# Finding the biaxial strain in the (001) plane that gives NbBi (I4_1md) a set in-plane stress

Goal: an in-plane stress of -1.45 GPa ± 0.30 GPa for NbBi (I4_1md), by varying the biaxial strain in the (001) plane. Calculations: PBE, GPAW. The search is restricted to the settings -1.6, -0.8, +0.8 and +1.6 %.

A first run at +1.6 % yields 3.03 GPa.

Because more stretching needs more tensile stress, a value that is too high calls for -0.8 %. Result: -1.55 GPa.

The target of -1.45 GPa is met within the tolerance, and the search stops here.

Exactly -1.45 GPa would need about -0.748 %, by interpolation between runs.